## Finding the strain along [100] under uniaxial stress at which PdPtSi (Amm2) reaches a given mean nearest-neighbour distance

Using PBEsol in VASP 6.6.1, we search for the strain along [100] under uniaxial stress at which the mean nearest-neighbour distance of PdPtSi (Amm2) lies within 0.001 Å of 2.435 Å. Runs are available only at -1.5, 0, +1.5 and +3 %, and no intermediate settings may be used.

A first calculation at +3 % yields 2.427 Å. The first run sat at the very edge of the available settings, and its value came out too low. That leaves only one direction in which to move, so the next run uses 0 %. The result is 2.441 Å. A straight line through the last two runs reaches the target at about +1.3 %. The nearest available setting is +1.5 %, and it gives 2.435 Å. That is close enough to 2.435 Å to meet the tolerance, and the search is therefore finished.